### Screening films with (11-20) faces for their ionisation energy

Which of 11 films with (11-20) faces has an ionisation energy of 5.73 eV, within 0.10 eV? To find out, the ionisation energy is calculated with revPBE in SIESTA for one candidate at a time. The crystal structures used here had been relaxed beforehand with PBE. We begin from the band gap of the candidates, taken from earlier calculations and given in the table that follows.

```
candidate          crystal structure    film  band gap (eV)
Ga2SbAs(11-20)                   R3m   8.5 Å          0.931
BaCaGa4P4(11-20)               P-3m1   3.9 Å          0.803
YScInN3(11-20)                  P3m1   5.0 Å          0.480
LiTaO3(11-20)                    R3c  10.4 Å          3.466
NaNbO2(11-20)               P6_3/mmc   7.4 Å          0.152
ScAlMgO4(11-20)                  R3m   4.9 Å          3.571
BaCd2BiSb(11-20)                P3m1   9.9 Å          0.610
AlGaIn2Sb4(11-20)                R3m   4.6 Å          1.276
LaLuO3(11-20)                   P3m1   5.6 Å          3.086
LiAlO2(11-20)                   R-3m   8.5 Å          3.669
Li2TaNbO6(11-20)                 R-3   7.8 Å          2.661
```

Among films with (11-20) faces, a larger band gap mostly goes with a higher ionisation energy, as earlier results show. This tells us which candidates to try first. Starting with AlGaIn2Sb4(11-20), we obtain an ionisation energy of 4.71 eV. This is too low, so the next candidate should have a larger band gap. We take LaLuO3(11-20), with a band gap of 3.086 eV, and obtain 3.65 eV. Here the rule of thumb fails, since LaLuO3(11-20) lies further from the target than before. Other factors besides the band gap play a part, and the search continues. Since the value is too low, we choose LiAlO2(11-20), which has a larger band gap of 3.669 eV. The calculation yields 5.74 eV. Since the result falls within the tolerance, the search ends with this crystal.